# Selection of a crystal by minimum direct gap from crystals that contain fluorine

Which of 11 crystals that contain fluorine has a minimum direct gap of 2.0 eV, within 0.2 eV? The minimum direct gap is calculated with PBEsol in SIESTA 5.4.2, one candidate at a time. All calculations start from structures relaxed earlier with r2SCAN.

Candidates, with their mean atomic mass as already known:

```
candidate         mean atomic mass (u)
Li2SnF6 (P321)                      27
CsScTl2F6 (I4/m)                    70
La2Lu2N3F3 (Pm)                     73
Li2SiF6 (P321)                      17
YOF (P4/nmm)                        41
K2NaAlF6 (Fm-3m)                    24
K3SiF7 (P4/mbm)                     25
La2In2N3F3 (Pm)                     61
La2Y2N3F3 (Pm)                      55
LiMnF3 (R-3)                        24
KAsF6 (R-3)                         29
```

Earlier results for crystals that contain fluorine show that those with a higher mean atomic mass mostly have a smaller minimum direct gap. This guides the choice of candidates.

The calculation for KAsF6 comes first and yields 5.3 eV.

Too high. A crystal with a higher mean atomic mass is chosen, La2In2N3F3 (61 u), and gives 1.4 eV.

By a linear estimate, the target corresponds to a mean atomic mass of about 56 u. Among the remaining crystals, La2Y2N3F3 at 55 u is closest. It gives 2.1 eV.

La2Y2N3F3 meets the target of 2.0 eV with 2.1 eV, after three runs.